**Screening of crystals that contain nitrogen for minimum direct gap**

The search seeks, among 9 crystals that contain nitrogen, one with a minimum direct gap of 1.14 eV to within 0.07 eV, calculating each candidate in turn with AM05 in SIESTA. The calculations use structures relaxed earlier with PBEsol.

The table lists the known mean atomic mass of every candidate.

\begin{tabular}{lr}
\hline
candidate & mean atomic mass (u) \\
\hline
ScAlInN3 (Imm2) & 38.1 \\
ScAl3N4 (P3m1) & 22.7 \\
SiGe5N8 (R-3m) & 35.9 \\
Si3Pb3N8 (R3) & 58.4 \\
Ge3N4 (Fd-3m) & 39.1 \\
Y2GaN3 (P3m1) & 48.3 \\
YAl2InN4 (Pmmm) & 39.2 \\
YScAlN3 (Imm2) & 33.8 \\
Sc2InN3 (P4/mmm) & 41.1 \\
\hline
\end{tabular}

Earlier results for crystals that contain nitrogen show that those with a higher mean atomic mass mostly have a smaller minimum direct gap, which guides the choice of candidates.

The first candidate, SiGe5N8, gives a minimum direct gap of 2.11 eV. The value is too high. Sc2InN3 is calculated next, because its mean atomic mass of 41.1 u is higher. The result is 0.24 eV. Too low, so the search turns to a lower mean atomic mass, choosing ScAlInN3 (38.1 u), which gives 2.06 eV. A straight line through the last two results puts the target at a mean atomic mass of about 39.6 u. Of those left, YAl2InN4 comes nearest (39.2 u) and gives 1.18 eV. This crystal meets the criterion, and the search concludes after four runs.